# Finding the biaxial strain in the (0001) plane at which Cr2AlC (P6_3/mmc) has the desired mean nearest-neighbour distance

The aim is to find the biaxial strain in the (0001) plane at which the mean nearest-neighbour distance of Cr2AlC (P6_3/mmc) comes to 2.1279 Å, within 0.0010 Å. Calculations with PET-MAD-S 1.6 in UPET are used for this. Only the settings -1.2, 0, +1.2 and +2.4 % are available for runs.

At +1.2 %, the first calculation yields 2.1366 Å. The value obtained is too high. Physically, stretching a crystal usually moves its atoms apart. The search accordingly proceeds to -1.2 %, with a result of 2.1192 Å. A straight line through the last two runs reaches the target at about 0.0 %. The nearest setting available is 0 %, which gives 2.1281 Å. This is within the tolerance, and the search ends here.